Which of 12 crystals that contain gallium has a volume per atom of 24.291 Å³, within 0.800 Å³, was determined by calculating the volume per atom of the candidates one by one with rev-vdW-DF2 in VASP. The candidates are listed below together with their known mean atomic mass.

```
candidate,mean atomic mass (u)
Ga3InTe2SeS (Cm),86.28
GaB5PN5 (P3m1),18.73
GaB3Sb2N2 (R3m),46.71
Ga2BN3 (Amm2),32.05
Ga3B3As2N4 (P-6m2),37.29
Ga2GePbTe2 (C2/m),112.41
Ga2TeSe2 (R-3m),85.00
Ga2B4P3N3 (P3m1),26.47
Ga2TeS2 (I4_1md),66.23
Ga2PI (P3m1),74.33
MgGa2SiO6 (P-6m2),28.78
Ga3In5S8 (P3m1),64.98
```

Earlier results for crystals that contain gallium show that those with a higher mean atomic mass mostly have a larger volume per atom. This trend was used to guide the choice of candidates.

Initially, Ga2TeS2 was calculated, and its volume per atom was found to be 25.588 Å³.

A crystal with a lower mean atomic mass was required, since the result was too high. For Ga3In5S8, with 64.98 u, the calculation yielded 24.821 Å³.

Agreement within the tolerance was thereby obtained, and the search among the crystals was ended after two runs.